Which pressure gives Ge2SeS (Pmn2_1) a lattice parameter b of 10.6198 Å, within 0.0200 Å? Each run is an rVV10 calculation in Quantum ESPRESSO 7.5. Only the settings 0, 1.5, 3 and 4.5 GPa are open for runs.

First run at 3 GPa: 10.6599 Å.

So far the result is too high. Because pressure usually shortens the lattice parameters, the search moves to 4.5 GPa. The result there is 10.5512 Å. No setting meets the tolerance. The target of 10.6198 Å lies between the results for 3 GPa and 4.5 GPa, two neighbouring settings, but neither is close enough. The closer one is 3 GPa, at 10.6599 Å. A straight line between the two results reaches 10.6198 Å at about 3.6 GPa.